The question was at which biaxial strain in the (100) plane the strain normal to the plane of B3PN2 (I-4m2) would reach −0.53 %, within 0.06 %, and we answered it with PBEsol calculations in Quantum ESPRESSO 7.5. Only the settings -2, -1, +1 and +2 % are admissible for the calculations.

We started at +1 % and got −0.30 %. At this point the value was too high. We knew that a crystal that is stretched in a plane usually gets thinner across it, so we moved to +2 %, which gave −0.57 %.

This result was close enough to the target of −0.53 %, and the search ended after two runs. For exactly −0.53 %, interpolating between the runs gave a setting of about +1.85 %.